**Which pressure sets the band gap of Ga3Se3N (P-62m) to a given value**

Calculations with PBE+D3(BJ) in VASP were used to find the pressure at which the band gap of Ga3Se3N (P-62m) is 0.363 eV, within 0.060 eV. There are no runs outside 0, 1.5, 3 and 4.5 GPa, so intermediate settings cannot be checked.

The initial calculation at 0 GPa gives 1.232 eV. Result of the first run is too high, and it was taken at the outermost setting. The search therefore continues on the only side left, with 1.5 GPa, giving 0.826 eV. The last two runs, joined by a straight line, reach the target at roughly 3.2 GPa. At 3 GPa, the nearest possible setting, the result is 0.357 eV. That is within the tolerance of the target, so the search stops here after three runs.